Search for a prescribed effective electron mass among crystals of space group Fm-3m

The target is an effective electron mass of 0.340 mₑ within 0.010 mₑ. Candidates are 15 crystals of space group Fm-3m, calculated successively with r2SCAN in the unnamed plane-wave code.

From earlier calculations, the candidates have the following minimum direct gaps:

| candidate | minimum direct gap (eV) |
|---|---|
| Ba2MgTeO6 | 2.906 |
| NaLaSn2O6 | 2.512 |
| SrCaSn2O6 | 2.396 |
| Tl2SiF6 | 5.373 |
| BaCaZr2O6 | 3.811 |
| Cs2GePbI6 | 1.151 |
| Sr2ScNbO6 | 3.273 |
| BaZr2PbO6 | 3.560 |
| K2TeCl6 | 2.957 |
| Sr2MgTeO6 | 3.437 |
| CsLiTa2O6 | 2.563 |
| Mg2ZrHfO6 | 1.500 |
| Ca2MgTeO6 | 3.824 |
| Cs3Sb | 1.512 |
| Sr2HfPbO6 | 3.254 |

For crystals of space group Fm-3m, earlier results link a larger minimum direct gap mostly to a larger effective electron mass. This guides the selection. The first candidate, BaZr2PbO6, gives 0.389 mₑ. The value is too high. Sr2HfPbO6, with a smaller minimum direct gap (3.254 eV), gives 0.342 mₑ. This is the crystal sought, found after two runs.